We search 11 crystals of space group Cm for a mean nearest-neighbour distance of 2.50 Å, allowing 0.03 Å either way. One candidate at a time, the mean nearest-neighbour distance is calculated with PET-OMat-S in UPET.

The following table gives the known mean atomic mass for every candidate.

| candidate | mean atomic mass (u) |
|---|---|
| Zn6Se5S | 68.27 |
| GeSn3Pb4 | 157.19 |
| Si2Ge7Sn3 | 76.73 |
| Y2Sc3InAs6 | 73.09 |
| Sc4Al3N7 | 25.63 |
| Si4GeSn | 50.61 |
| Al3Ga3Sb2N4 | 49.14 |
| Ta2NbVO10 | 47.55 |
| Al5GaAs3P3 | 43.53 |
| Ga3In4AsP6 | 66.37 |
| Sc3GaInN5 | 38.94 |

When choosing among crystals of space group Cm, it helps that a higher mean atomic mass has mostly gone with a larger mean nearest-neighbour distance in earlier results for such crystals. We let this guide the search.

1. Our first calculation is for Al5GaAs3P3, with a result of 2.41 Å.
2. The value lies below the target, so we turn to Si4GeSn, whose mean atomic mass of 50.61 u is higher. It comes out at 2.41 Å.
3. Too low. The next candidate should have a higher mean atomic mass, so we pick Ga3In4AsP6, with 66.37 u, and get 2.46 Å.
4. From a straight line through the previous two results, the target should sit at a mean atomic mass near 78.98 u. The best match left is Si2Ge7Sn3, whose mean atomic mass is 76.73 u, and it gives 2.52 Å.

This crystal matches the target of 2.50 Å, so the search ends after four runs.